Which number of layers gives As2Se3 (C2/m) a minimum direct gap of 0.721 eV, within 0.010 eV? Runs with rev-vdW-DF2 in CP2K are used to find it. Before these calculations, all structures had been relaxed with PBE+D3(BJ). Runs are available only at 1, 2, 3 and 4 layers.

The search starts at 1 layer. The result is 0.954 eV. The starting setting was the most extreme one available. Its value exceeded the target. Settings on the far side do not exist, so the search moved the other way. With 2 layers, the value is 0.803 eV. The value moved toward the target but fell short. So the next run goes further, to 3 layers. It gives 0.745 eV. The result is closer but not yet there. A run further on, at 4 layers, gives 0.718 eV. The target of 0.721 eV is reached within the tolerance. The search ends here after four runs.